### Finding the share of Li replaced by Cs that gives LiF (rock salt) the wanted bulk modulus

The task here is to find the share of Li replaced by Cs at which LiF (rock salt) has a bulk modulus of 72 GPa, allowing 2 GPa either way. The calculations use PBEsol in Quantum ESPRESSO 7.5. The settings at which I am able to carry out runs are 0, 25, 75 and 100 %.

The first run, at 75 %, gives 28 GPa. The value so far is too low, but I do not yet know which way to go. A second run at 100 % gives 26 GPa.

The direction was wrong. On the other side, at 0 %, the value is 73 GPa. With this I have reached 72 GPa within the tolerance, after three runs in all. To hit 72 GPa exactly, interpolation between the runs points to about 1.7 %.